# Matching a set maximum zone-centre phonon frequency without LO shift within crystals that contain gallium

For 11 crystals that contain gallium, the question is which one has a maximum zone-centre phonon frequency without LO shift of 156.5 cm⁻¹, give or take 20.0 cm⁻¹. The maximum zone-centre phonon frequency without LO shift of each candidate is calculated in turn with PBEsol in VASP.

Earlier calculations give the mean nearest-neighbour distance for every candidate, as listed here.

| candidate | structure | mean nearest-neighbour distance (Å) |
|---|---|---|
| AlGaIn2P4 | R3m | 2.4180 |
| Ga6Sb3AsP2 | P3m1 | 2.4729 |
| GaIn4Sb3As2 | R3m | 2.6765 |
| YScGaInN4 | P2/m | 2.2113 |
| GaB2PN2 | I-4m2 | 1.7722 |
| Sc2GaInS6 | Cm | 2.3943 |
| GaInPt | half-Heusler | 2.6716 |
| GaCuS2 | P3m1 | 2.2320 |
| Al3GaO6 | R-3 | 1.8699 |
| GaIn2SbAs2 | Cm | 2.5589 |
| Lu2GaInO6 | P-3m1 | 2.1387 |

Among crystals that contain gallium, a larger mean nearest-neighbour distance has mostly gone with a lower maximum zone-centre phonon frequency without LO shift in earlier results, and the search uses this as a guide.

Starting with Sc2GaInS6, the calculation gives 404.1 cm⁻¹. Since the value is above the target, a candidate with a larger mean nearest-neighbour distance is chosen: GaInPt, at 2.6716 Å. Its result is 162.0 cm⁻¹. Here the search is complete. This is the crystal that matches 156.5 cm⁻¹.